We search 9 crystals that contain indium for one whose longitudinal speed of sound equals 4.8 km/s within 0.1 km/s. Each candidate in turn gets a calculation with MACE-MPA-0 in MACE. We start from the mean atomic mass of each candidate, which the table gives:

```
candidate     structure  mean atomic mass (u)
AlGaIn2Sb3As       Amm2                 95.82
Al3InSbAs3           Cm                 67.79
VInSe4           P2_1/c                 80.27
YAlGaInO6            R3                 39.64
In5SbAs4            R3m                 99.55
Al2In2Sb2PN        P3m1                 71.51
Ga3InB4O12          R32                 27.96
In2CoNi          P4/mmm                 86.82
NaMn2InTe4        I-42m                 94.76
```

The choice follows a trend from earlier results for crystals that contain indium: those with a higher mean atomic mass mostly have a lower longitudinal speed of sound.

1. We begin with AlGaIn2Sb3As and obtain 3.8 km/s.
2. This is too low, so the next candidate has a lower mean atomic mass: VInSe4, with 80.27 u. It gives 3.9 km/s.
3. The result lies below the target. We therefore turn to Al3InSbAs3, whose mean atomic mass of 67.79 u is lower, and obtain 4.8 km/s.

So the search ends here, with the crystal it looks for.